Candidates: 8 crystals of space group C2/m that contain chlorine. Wanted: a bulk modulus of 23.98 GPa, allowing 0.60 GPa. Each is calculated in turn with PET-OMAD-S+D3(BJ) in UPET. Previously calculated formation energy per candidate:

```
candidate    formation energy (eV/atom)
Zn3Bi2S2Cl8                      −0.973
MgCdCl4                          −1.584
Li5AgCl6                         −1.712
Mg3Bi2S2Cl8                      −1.295
Cd3Bi2S2Cl8                      −0.965
Mg2CdCl6                         −1.726
CaMg2Cl6                         −2.174
Mg2ZnCl6                         −1.737
```

In earlier results for crystals of space group C2/m that contain chlorine, a higher bulk modulus was mostly found together with a higher formation energy. This steers the choice. For Cd3Bi2S2Cl8, taken first, the calculated bulk modulus is 35.69 GPa. Result above target. Next candidate MgCdCl4, whose formation energy of −1.584 eV/atom is lower. It gives 25.40 GPa. Linear estimate from the last two results: target near a formation energy of −1.669 eV/atom. Closest remaining candidate is Li5AgCl6 (−1.712 eV/atom). Result: 42.84 GPa. Li5AgCl6 breaks the rule of thumb, moving away from the target. So the formation energy does not settle the matter by itself. Carrying on. Going to a lower formation energy because the value is too high: CaMg2Cl6, formation energy −2.174 eV/atom, result 24.38 GPa. This crystal meets the target of 23.98 GPa. Search ended after four runs.